In this part we want to find which of 10 crystals that contain bismuth has a Debye temperature of 134.6 K, within 7.0 K. The Debye temperature is calculated for one candidate at a time with MACE-MPA-0 in MACE 0.3.16. Earlier calculations give us the mean nearest-neighbour distance of each candidate, listed in the following table.

| candidate | structure | mean nearest-neighbour distance (Å) |
|---|---|---|
| KSn2BiO6 | C2/m | 2.11 |
| GaInBiAs | Cm | 2.64 |
| Bi2Sb2Te4SeS | Cm | 2.98 |
| KBiO2 | R-3m | 2.55 |
| TiBiO3 | cubic perovskite | 2.15 |
| Ta4Fe4Bi3Sb | P-43m | 2.57 |
| CuBiO2 | Pnma | 2.10 |
| InBi | wurtzite | 2.94 |
| BiSb7 | R3m | 2.94 |
| ScRuBi2O6 | R3 | 2.13 |

Our choice was guided by earlier results for crystals that contain bismuth, where those with a larger mean nearest-neighbour distance mostly have a lower Debye temperature.

First we calculated Ta4Fe4Bi3Sb: 245.8 K.

The value is above the target, so we picked Bi2Sb2Te4SeS, which has a larger mean nearest-neighbour distance (2.98 Å). Its result is 128.7 K.

The result for Bi2Sb2Te4SeS, 128.7 K, is within the tolerance, so Bi2Sb2Te4SeS is our answer. The search took two runs.